Searching among crystals that contain boron for a chosen net spin moment per atom

Here the search runs over 15 crystals that contain boron: the aim is a net spin moment per atom of 0.218 μB, within 0.020 μB, and each candidate is calculated on its own with LDA in VASP. Each structure had first been relaxed with PBE, a separate method from that used for the calculations themselves.

The density of states near the Fermi level of every candidate is known from earlier calculations and is listed here.

| candidate | DOS within 0.2 eV of the Fermi level (states/eV per atom) |
|---|---|
| FeCoNi2B2 (Fmm2) | 1.05 |
| VMnB2O6 (R-3) | 0.50 |
| VMnB2S6 (R-3) | 0.48 |
| MnAl2B6 (R-3m) | 0.37 |
| Al2CoB6 (R-3m) | 0.45 |
| FeB (Pnma) | 0.83 |
| FeCoB2 (Pmc2_1) | 0.66 |
| VMnB4 (Pmmm) | 0.44 |
| FeBC (P6_3mc) | 0.60 |
| FeCoB (Fmmm) | 0.99 |
| MnFeB (Fmmm) | 1.36 |
| FeCoB2 (I-4m2) | 0.61 |
| FeNiB (Fmmm) | 0.97 |
| FePtB (Fmmm) | 0.76 |
| Al2FeB6 (R-3m) | 0.18 |

Previous results for crystals that contain boron suggest a useful rule: where the density of states near the Fermi level is higher, the net spin moment per atom is mostly larger too. The search makes use of this.

1. The first candidate is FeCoB, with a net spin moment per atom of 0.867 μB.
2. That is too high, so the next candidate should have a lower density of states near the Fermi level: Al2FeB6, with 0.18 states/eV per atom. It gives 0.219 μB.

This is the crystal being sought, so the search ends here.